# Choosing from crystals that contain titanium on the basis of Young's modulus

The task is to find, among 13 crystals that contain titanium, one with a Young's modulus of 366.4 GPa to within 10.0 GPa. Candidates are calculated one by one with PET-OMAD-S in UPET 0.3.1.

The volume per atom of each candidate is known from earlier calculations and is listed below.

```
candidate  structure  volume per atom (Å³)
TiTaNbAl9         Cm                 15.60
Ti5NbN6         C2/m                  9.49
ZrHfTiN3        P3m1                 10.84
TiNbN         Pmn2_1                 12.57
TiAl        I4_1/amd                 16.03
HfTiC2        P4/mmm                 11.18
Ba2TiMoO6     P4/mmm                 12.76
ZrTi5N6         C2/m                  9.74
TiW6            Fmmm                 15.70
ZrTiTa2N4       Pmm2                 10.48
TiVSi4          F222                 13.12
TiPt2Si       Pmc2_1                 14.91
Ti2AlCu         Pmmm                 14.68
```

For crystals that contain titanium, earlier calculations indicate that the Young's modulus is mostly lower where the volume per atom is larger. The selection of candidates follows this trend. TiNbN is taken first. Its Young's modulus is 258.3 GPa. With the result below the target, ZrTi5N6 follows, having a volume per atom of 9.74 Å³, which is smaller. Its result is 368.8 GPa. This crystal meets the target within the tolerance and is the one sought, found after two runs.